Using PBEsol in VASP 6.6.1, runs at several settings of the biaxial strain in the (0001) plane are made until the effective hole mass of NaLiTaNbO6 (R3) lies within 0.020 mₑ of 2.397 mₑ. Calculations are available only at -0.75, 0, +0.75 and +1.5 %.

The search begins at 0 %, with a result of 2.314 mₑ. The result is too low. With only one point the direction is unknown, so the next run is at +0.75 %, giving 2.401 mₑ. The target value 2.397 mₑ is reached within the tolerance, which ends the search.